The aim of this series of runs is to find the pressure at which the median optical transition energy of CO2 (rutile) reaches 10.24 eV, within 0.02 eV. Each run is an LAK calculation in VASP. Structural relaxation was done in a separate, earlier step with HSE06+D3, and the values here were computed on the resulting structures. Because runs are possible only at 0, 2, 4 and 8 GPa, any setting outside this list lies beyond what the data set can address.

At 4 GPa, the starting point, the calculation yields 10.33 eV. The result is too high, but one run cannot show which way the setting should change, so the next calculation is done at 8 GPa. It gives 10.43 eV. A linear estimate from the last two runs places the target near 0.4 GPa, so the next run is made at the nearest available setting, 0 GPa. It yields 10.06 eV. With the target enclosed by the runs at 0 GPa and 4 GPa, the search continues at 2 GPa, a setting between them, where the result is 10.23 eV. That result lies close enough to the target of 10.24 eV, and no further runs were needed.

Each run mentioned in this section appears in the table below, arranged in the order of execution.

```
pressure (GPa),median optical transition energy (eV)
4,10.33
8,10.43
0,10.06
2,10.23
```